## How we picked a crystal by its volume per atom from crystals of three elements

Among 12 crystals of three elements, we looked for a crystal whose volume per atom came to 13.013 Å³, to within 0.400 Å³, running SevenNet-l3i5 in SevenNet for one candidate at a time.

This was the mean atomic mass we already knew for each candidate:

| candidate | mean atomic mass (u) |
|---|---|
| Rb3TiF7 (P4/mbm) | 39.8 |
| CsNbO3 (P4mm) | 54.8 |
| Zr2GeO6 (Immm) | 39.0 |
| Y2Sc3N5 (R-3m) | 38.3 |
| LuTaO4 (Pmn2_1) | 70.0 |
| AlWSe4 (Cmmm) | 87.8 |
| Li8GeO6 (R-3) | 14.9 |
| Ti3MoSi8 (C222) | 38.7 |
| Zr4CN3 (Cmmm) | 52.4 |
| ZrHfC2 (P4/nmm) | 73.4 |
| GaIn3N4 (P3m1) | 58.8 |
| LiMg2Pt (Heusler) | 62.7 |

Earlier work on crystals of three elements had shown that a higher mean atomic mass mostly meant a larger volume per atom, so we chose accordingly.

The first candidate was CsNbO3, and its volume per atom came out as 18.948 Å³.

The value was too high. Next came Y2Sc3N5, a crystal with a lower mean atomic mass (38.3 u), and it gave 12.849 Å³.

This was the crystal we wanted, so we stopped there.